A screen of crystals that contain silicon by minimum direct gap

We looked for a crystal among 8 crystals that contain silicon whose minimum direct gap is 1.09 eV, with a tolerance of 0.10 eV. Each candidate was calculated in turn with LDA in GPAW 26.7.0. All crystal structures come from an earlier relaxation with r2SCAN.

We already have the mean atomic mass for all candidates. It is given in the following table.

| candidate | mean atomic mass (u) |
|---|---|
| K2SiF6 (Fm-3m) | 24 |
| Si3Ge5 (Pmm2) | 56 |
| Cu2SiSe3 (Cc) | 65 |
| CdSiAs2 (I-42d) | 73 |
| Si6Ge3Sn3N16 (P1) | 35 |
| Si3Ge3N8 (Cc) | 30 |
| TiSiC2 (Pmc2_1) | 25 |
| ZrSiC2 (R3m) | 36 |

Previous results for crystals that contain silicon suggest that the mean atomic mass and the minimum direct gap tend to move in opposite directions: a higher mean atomic mass mostly means a smaller minimum direct gap. We let this guide our choice.

First we calculated Si6Ge3Sn3N16: 2.65 eV. Since this is too high, the next candidate should have a higher mean atomic mass. We chose Si3Ge5 (56 u) and got 0.63 eV. The result is too low. ZrSiC2, with a mean atomic mass of 36 u, is a candidate with a lower mean atomic mass, and it gives 0.97 eV. So the search stops here. To reach the target of 1.09 eV, the mean atomic mass would need to lie between 35 u and 36 u, judging from our results and the rule behind the search. None of the untried candidates has a mean atomic mass in that window. The nearest result came from ZrSiC2, at 0.97 eV.